The question addressed here is which biaxial strain in the (001) plane gives AgMo (Cmmm) a volume per atom of 15.89 Å³, with a tolerance of 0.03 Å³. The answer is obtained from PBEsol calculations in SIESTA. The set of admissible settings is restricted to -1.6, -0.8, 0, +0.8 and +1.6 %.

The first run, at -1.6 %, gives 15.58 Å³.
At this stage the result is too low. It is known that stretching a crystal usually gives it more volume. The search therefore moves to 0 %, where the calculated value is 15.88 Å³.
This result is within the tolerance, and the search ends after two runs.